Among 13 crystals of three elements, I looked for one with a transverse speed of sound of 2.85 km/s, within 0.20 km/s. I calculated the transverse speed of sound with PBEsol in Quantum ESPRESSO, one candidate at a time.

For reference, this table shows the volume per atom of each candidate from earlier calculations.

```
candidate,volume per atom (Å³)
ScAgS2 (P3m1),20.052
ZnBeSe2 (P3m1),19.577
Ca3Tl2Cd (P-3m1),27.380
InSiP (R3m),23.453
CaMg3O4 (Pm-3m),10.654
CsCaBr3 (cubic perovskite),35.824
NiCu2Hg (P4/mmm),13.101
RuMoN2 (P-3m1),9.651
Na8S3O (Pm-3m),20.676
Cr3AlN (Pm-3m),10.819
Si4SnC5 (I-4),11.254
LiBiF6 (R-3),13.829
Be2TeSe (I-42d),19.337
```

Among crystals of three elements, the earlier calculations mostly pair a larger volume per atom with a lower transverse speed of sound. I applied this rule only to crystals of three elements when choosing the next candidate. For the first candidate, Ca3Tl2Cd, I obtained 1.83 km/s. The value lies below the target, so I went on to Na8S3O, whose volume per atom is smaller (20.676 Å³). It gave 3.00 km/s. This crystal is the one I was looking for, so the search ends here.